For AlGa2SbAs2 (Pmn2_1), which strain along [100] under uniaxial stress gives a volume per atom of 24.55 Å³ within 0.02 Å³? Calculations with PBEsol in VASP answer this. We can run at -2.25, -1.5, -0.75 and 0 % and at no other setting.

Run 1 at 0 % gives 24.64 Å³. Current result: too high. From physics, stretching a crystal usually gives it more volume. So the search moves to -1.5 %. Result: 24.44 Å³. A straight line through the last two runs reaches the target at about -0.68 %. The nearest available setting is -0.75 %. It gives 24.54 Å³. This is within the tolerance. The search ends after three runs.

For reference, each run is listed below in sequence.

\begin{tabular}{lr}
\hline
strain (\%) & volume per atom (Å³) \\
\hline
0 & 24.64 \\
-1.5 & 24.44 \\
-0.75 & 24.54 \\
\hline
\end{tabular}